Finding the biaxial strain in the (010) plane that gives Si2N2O (Cmc2_1) the wanted minimum direct gap

The goal is to find the biaxial strain in the (010) plane at which the minimum direct gap for Si2N2O (Cmc2_1) comes to 5.14 eV, within 0.03 eV. I ran PBEsol calculations in VASP at several settings. The calculations can only be done at -1.2, 0, +1.2 and +2.4 %. Any answer has to come from that set.

The first run, at 0 %, gives 4.94 eV.

That's too low, and from one run there's no telling which way to go, so the second run is at -1.2 %. It gives 5.14 eV. Good enough, as it's inside the tolerance, and the search ends there.